Using PBEsol in GPAW, we will search for the biaxial strain in the (0001) plane at which the density of NaCoO2 (R-3m) comes to 4.999 g/cm³, allowing a deviation of 0.005 g/cm³. You cannot pick any value you like here. Runs are possible at -0.5, 0, +0.5 and +1 %, and at no other settings.

To begin, a run at 0 % yields 5.066 g/cm³. So far the value is too high. Since stretching a crystal usually lowers its density, the next setting should lie on the side this points to, so we try +1 %. It gives 5.000 g/cm³. Since this lies within the tolerance, no further runs are needed.